The task was to find the pressure at which the density of La2ScAlO6 (P4/mmm) reached 6.18 g/cm³, within 0.01 g/cm³. This was answered with calculations using r2SCAN in VASP. Runs could be carried out only at 0, 2, 4 and 8 GPa.

At 0 GPa, the first calculation gave 6.11 g/cm³. The value at that point was too low. Since pressure raises the density, the next run used 2 GPa, which gave 6.18 g/cm³. This was close enough to the target, and we stopped the search at that point.